A crystal with the wanted maximum atomic spin moment among crystals that contain aluminium

We search 9 crystals that contain aluminium for one with a maximum atomic spin moment of 2.8 μB, give or take 0.1 μB, running WC in FLEUR for one candidate at a time. The structures come from an earlier relaxation with r2SCAN, a different method from the one used here.

Below, the table gives each candidate with its density of states near the Fermi level from earlier calculations.

| candidate | structure | DOS within 0.2 eV of the Fermi level (states/eV per atom) |
|---|---|---|
| Mn5Al4Ga | P4/mmm | 1.146 |
| AlFe3C | Pm-3m | 0.950 |
| TaAlCo6 | P-6m2 | 1.325 |
| AlInFe4B4 | Cmmm | 0.455 |
| MnAl2 | P4/mmm | 0.541 |
| Mn4Al5Co | P4/mmm | 0.484 |
| Mn3AlC | Pm-3m | 1.061 |
| Mn2AlCo4Ge | P4/mmm | 0.409 |
| Mn4Al5Ni | P4/mmm | 0.520 |

For crystals that contain aluminium, earlier results link a higher density of states near the Fermi level to a smaller maximum atomic spin moment in most cases. That guides which candidate comes next.

The calculation for AlFe3C, our first pick, gives 1.1 μB. We need a higher value and turn to Mn2AlCo4Ge, with a lower density of states near the Fermi level of 0.409 states/eV per atom. It returns 2.8 μB. This is the crystal we want, and the search ends.